## Matching a set transverse speed of sound: survey of crystals of space group Pm-3m

We require a crystal, from 16 crystals of space group Pm-3m, whose transverse speed of sound is 5.354 km/s (tolerance 0.200 km/s). Each candidate is calculated in turn with UPET at the PET-OMAD-S level. Earlier calculations give the following values of volume per atom for the candidates.

| candidate | volume per atom (Å³) |
|---|---|
| ZrV3C4 | 9.8 |
| CaCd3F8 | 13.1 |
| Sc3GaGe | 24.3 |
| Ca3ZnO4 | 12.6 |
| Na4IBr3 | 28.0 |
| YTi3N4 | 10.6 |
| Cs3KF4 | 24.8 |
| Sc3PbB | 19.8 |
| Pb4Se3S | 27.8 |
| Ti3AlN4 | 9.2 |
| Sc4SeS3 | 17.7 |
| ScZr3N4 | 11.6 |
| Li3AgCl4 | 18.0 |
| RbK3Br4 | 36.5 |
| BaPb3F8 | 17.7 |
| KAg3Br4 | 25.1 |

Earlier results for crystals of space group Pm-3m show that those with a larger volume per atom mostly have a lower transverse speed of sound. This guides the choice of candidates. Starting with ScZr3N4, the transverse speed of sound comes out at 4.810 km/s. This is below the target, so a crystal with a smaller volume per atom was chosen next: Ti3AlN4, whose volume per atom is 9.2 Å³. It gives 5.915 km/s. From the last two results, a linear estimate puts the target at a volume per atom of roughly 10.4 Å³. Among those left, YTi3N4 is nearest with 10.6 Å³. It yielded 5.407 km/s. This crystal meets the requirement, and no further candidates need checking.